# The biaxial strain in the (001) plane that gives Nb2NiPt (P2/m) a chosen density

Calculations with r2SCAN, run in VASP, were used to find the biaxial strain in the (001) plane that brings the density of Nb2NiPt (P2/m) to 11.879 g/cm³, allowing a deviation of 0.020 g/cm³. Calculations for this entry are available only at -0.75, 0, +0.75 and +1.5 %.

The first run, at 0 %, gives 11.986 g/cm³.

So far the result is too high. It is known that stretching a crystal usually lowers its density, so +0.75 % is the natural next step, and it gives 11.885 g/cm³.

The value is close enough to the target of 11.879 g/cm³, which ends the search after two runs.